The task is to find, among 9 crystals of space group P3m1, a crystal with an effective hole mass of 1.0 mₑ, give or take 0.1 mₑ. Calculations with GLLB-SC, carried out in GPAW 26.7.0, are made for one candidate after another. Before these calculations, the crystal structures had been relaxed with a different method, namely PBE. Before the search begins, it helps to recall the band gap of each candidate, which earlier calculations have already provided. These values are given in the following table.

```
candidate   band gap (eV)
Al7GaN8              5.30
Zn2Cd2SeS3           2.15
Si4SnC5              1.66
Sr3SiSe              1.75
ZnCdHgTe3            0.40
GaBP2                0.79
Cd4SeS3              1.74
YAl3Ga2N6            3.44
ScAl4BN6             4.46
```

Since earlier results for crystals of space group P3m1 show that a larger band gap mostly goes with a larger effective hole mass, the band gap of each candidate serves as a guide in choosing which one to try.

We start with ZnCdHgTe3, for which the calculation gives 0.1 mₑ.

That result is too low, so a crystal with a larger band gap comes next: ScAl4BN6, whose band gap is 4.46 eV. It gives 1.0 mₑ.

With that, the search is over, since this crystal matches the target within the tolerance after two runs.